A series of PET-OMat-S calculations with UPET was used to identify the biaxial strain in the (100) plane at which the density of FeCoNiPt (P2/m) comes to 12.34 g/cm³, within 0.03 g/cm³. Calculations are available only at the following settings: -1, 0, +1 and +2 %.

The first setting, +1 %, gives a value of 12.11 g/cm³. It is known that stretching a crystal usually lowers its density. As the value so far was too low, the search moved to -1 %, where the result was 12.44 g/cm³. From a linear estimate based on the last two runs, the target should be reached near -0.4 %. The run at 0 %, the nearest available setting, gives 12.27 g/cm³. Although the target of 12.34 g/cm³ is bracketed by the results at the adjacent settings -1 % and 0 %, neither result lies within the tolerance. Of the two, 0 % comes closest, giving 12.27 g/cm³. Interpolating linearly between them places the target near -0.4 %.